Search among crystals of space group I-4m2 for a target minimum direct gap

This section searches 11 crystals of space group I-4m2 for a minimum direct gap of 0.777 eV ± 0.100 eV. Calculations use PBE in GPAW, one candidate at a time. Values of the volume per atom, known from earlier calculations, are:

```
candidate   volume per atom (Å³)
ZnCd2Te2Se                31.545
Zn2CdS3                   21.933
AlIn2N3                   14.009
Ga3AsP2                   22.155
RbMg2AsS                  31.075
Al2GaN3                   11.191
LaTaGe2O8                 13.111
HfTiGe2O8                 11.491
Ga2InN3                   13.329
Al2GaAsP2                 21.910
Zn2HgTe2Se                29.539
```

Among crystals of space group I-4m2, a larger volume per atom has mostly gone with a smaller minimum direct gap in earlier results, and the search uses this. Candidate 1: HfTiGe2O8, result 2.918 eV. Since the value is above the target, Zn2HgTe2Se is chosen for its larger volume per atom (29.539 Å³). Result: 0.160 eV. Since the value is below the target, Ga3AsP2 is chosen for its smaller volume per atom (22.155 Å³). Result: 0.974 eV. Status: no match. Expected volume per atom range, from the results so far and the search rule: 22.155 Å³ to 29.539 Å³. Untried candidates in that range: none. Closest result: Ga3AsP2, with 0.974 eV.